Using PBEsol in the unnamed code, we calculate the Debye temperature of one candidate at a time, looking among 10 crystals of four elements for one that gives 257.9 K within 10.0 K. We already have the mean atomic mass for all the candidates, as listed here.

| candidate | structure | mean atomic mass (u) |
|---|---|---|
| GaCu2BSe4 | I-4 | 65.44 |
| TiAlWMo | P4mm | 88.66 |
| HfNb2CN2 | P-3m1 | 67.39 |
| ZnFe2Co4Si | P4/mmm | 55.11 |
| GdYSc2O6 | Pmn2_1 | 43.21 |
| CoPtSiGe | Pmn2_1 | 88.68 |
| MgZnCd2O4 | P-4m2 | 47.31 |
| Ba2TaGaO6 | Fm-3m | 62.13 |
| YBi3Se2O4 | Amm2 | 93.78 |
| GaIn3Sb2P2 | R3m | 89.96 |

Earlier results for crystals of four elements show that those with a higher mean atomic mass mostly have a lower Debye temperature. We can use this to guide our choice.

First up is TiAlWMo, for which we obtain 423.2 K.

To bring the value down toward the target, we try YBi3Se2O4, with a higher mean atomic mass of 93.78 u. The result is 262.3 K.

We are now close enough to the target of 257.9 K, and this crystal is the one we wanted.